We screen 11 films with (10-10) faces that contain oxygen for a density of states near the Fermi level of 1.08 states/eV per atom, within 0.04 states/eV per atom, calculating one candidate after another with PBEsol in VASP. From earlier calculations, the candidates have the following mean nearest-neighbour distances.

| candidate | crystal structure | film | mean nearest-neighbour distance (Å) |
|---|---|---|---|
| Mg4CuO5(10-10) | – | 14 Å, Cu at the surface | 1.9254 |
| MgPdO2(10-10) | R-3m | 3.5 Å | 1.9975 |
| CoNi2O3(10-10) | P-3m1 | 5.0 Å | 1.8175 |
| Mg2Zn3CuO6(10-10) | – | 10 Å, Cu at the surface | 1.9768 |
| CuO(10-10) | wurtzite | 8.0 Å | 1.8698 |
| InAuO2(10-10) | R-3m | 5.7 Å | 2.0135 |
| Sc2CO(10-10) | R-3m | 4.6 Å | 2.0711 |
| Zn3TeO2(10-10) | – | 8 Å, Te at the surface | 2.0653 |
| Ti2CO(10-10) | R-3m | 3.5 Å | 1.9728 |
| Zn3SeO2(10-10) | – | 8 Å, Se at the surface | 2.0217 |
| Mn2NiO3(10-10) | P-3m1 | 5.3 Å | 1.9316 |

In films with (10-10) faces that contain oxygen, earlier results link a larger mean nearest-neighbour distance mostly to a lower density of states near the Fermi level. This trend guides which candidate comes next.

The density of states near the Fermi level of Zn3TeO2(10-10), the first candidate, comes out as 0.16 states/eV per atom. This is too low, so a crystal with a smaller mean nearest-neighbour distance is next: CuO(10-10), at 1.8698 Å. It gives 1.09 states/eV per atom. The result meets the target of 1.08 states/eV per atom within tolerance, and the search ends with this crystal after two runs.